We have 10 crystals of four elements and want one with a Fermi velocity of 10.4 ×10⁵ m/s, give or take 0.3 ×10⁵ m/s. The Fermi velocity is calculated with optB86b-vdW, using VASP, for one crystal at a time.

Earlier calculations provide the mean nearest-neighbour distance for all candidates, listed here.

| candidate | mean nearest-neighbour distance (Å) |
|---|---|
| CuAgIrRu (P3m1) | 2.65 |
| NiPdPtRu (Pmmm) | 2.68 |
| NiPdSiGe (Pmm2) | 2.38 |
| TaAlCoCu (Pmm2) | 2.45 |
| LiZnAuSn (F-43m) | 2.84 |
| TaAlCN (P3m1) | 1.99 |
| MnNiPdPt (Pmmm) | 2.65 |
| LiMgAuPd (F-43m) | 2.74 |
| CoNiPdPt (Pmmm) | 2.61 |
| InAgAuPd (P3m1) | 2.79 |

Earlier results for crystals of four elements suggest a trend: a larger mean nearest-neighbour distance usually comes with a higher Fermi velocity. The choice of candidates follows this trend.

The search starts at MnNiPdPt, and the Fermi velocity we obtain is 3.1 ×10⁵ m/s. We fell short, so next comes LiZnAuSn, whose mean nearest-neighbour distance of 2.84 Å is larger. Its result is 10.3 ×10⁵ m/s. The calculation for LiZnAuSn gives 10.3 ×10⁵ m/s, which meets the target. In all, the search took two runs.